Among 16 crystals of space group R-3m, a crystal with a density of 6.90 g/cm³ (tolerance 0.40 g/cm³) was sought. Each candidate was calculated in turn with PBEsol in Quantum ESPRESSO 7.5. The table below gives the known mean atomic mass for every candidate.

```
candidate,mean atomic mass (u)
Mg6AsP3,31.4
Nb4Se3,86.9
Ta2NbW2C5,88.3
HfNb,135.7
TiMoC2,42.0
Y2ScAlN4,38.2
Cs3RbI3Cl,112.5
Y2Ga3N5,45.7
LiAu3O2,105.0
NaInF2,44.0
Sc4AlN5,27.7
NbW4,165.7
Al4InN5,29.3
Nb2V2WC5,53.2
CoNi6Pt,75.8
CdPtF6,52.7
```

Earlier results for crystals of space group R-3m showed that those with a higher mean atomic mass mostly had a higher density. This trend was used to choose the next candidate.

The first candidate was CoNi6Pt, with a density of 11.29 g/cm³.

To bring the value down, a lower mean atomic mass was needed. Mg6AsP3, at 31.4 u, was calculated and returned 2.38 g/cm³.

Drawing a straight line through the last two points gave a mean atomic mass of about 53.9 u. Nb2V2WC5, with 53.2 u, was nearest among those left and yielded 8.85 g/cm³.

A straight line through the last two results put the target at a mean atomic mass of about 46.6 u. Of the remaining candidates, Y2Ga3N5 came nearest (45.7 u) and gave 6.69 g/cm³.

This crystal satisfied the criterion, and the search was closed.